Here the aim is to adjust the biaxial strain in the (001) plane until the strain normal to the plane of HfO2 (P2_1/c) comes within 0.20 % of 0.83 %. Each run is a calculation with PET-OMat-S in UPET 0.3.1. Only the settings -2, -1, +1 and +2 % are available for the calculations.

The first run, at -2 %, gives 1.93 %. The value so far is too high. We know that a crystal that is stretched in a plane usually gets thinner across it, so the next setting to try is -1 %. It gives 0.94 %. This lies within the tolerance, and we stop the search at this point.